It is to be determined at which strain along [010] under uniaxial stress the uniaxial stress of Hf3Nb4C3N4 (Cm) is 2.276 GPa, with a tolerance of 0.400 GPa. PBEsol calculations in SIESTA are used for this. Runs are possible at -1, -0.5, +0.5 and +1 % and at no other settings.

A first run was made at -0.5 %, giving -2.159 GPa. The result so far is too low. Given that more stretching needs more tensile stress, the appropriate next setting is +1 %, and the value obtained with it is 4.114 GPa.

The linear estimate based on the last two runs is about +0.56 %. Since +0.5 % is the nearest available setting, it was chosen, giving 2.077 GPa. The result lies within the tolerance of the target, and no further runs are made. In total, three runs were required.

All completed runs are given in the following table, listed in the order in which they were made.

| strain (%) | uniaxial stress (GPa) |
|---|---|
| -0.5 | -2.159 |
| 1 | 4.114 |
| 0.5 | 2.077 |